# Finding the strain along [110] under uniaxial stress that gives HfTiNbN3 (I4mm) a prescribed volume per atom

The volume per atom of HfTiNbN3 (I4mm) is to be brought to 10.604 Å³, with a tolerance of 0.005 Å³, by varying the strain along [110] under uniaxial stress. All values are obtained from PBEsol calculations in GPAW. Calculations can be carried out at the following settings only: -0.5, 0, +0.5 and +1 %.

First, the calculation is carried out at 0 %. The result is 10.534 Å³. It is known that stretching a crystal usually gives it more volume. With the current value too low, the setting is therefore moved to +1 %, and 10.603 Å³ is obtained. This is within the tolerance, and the search is ended.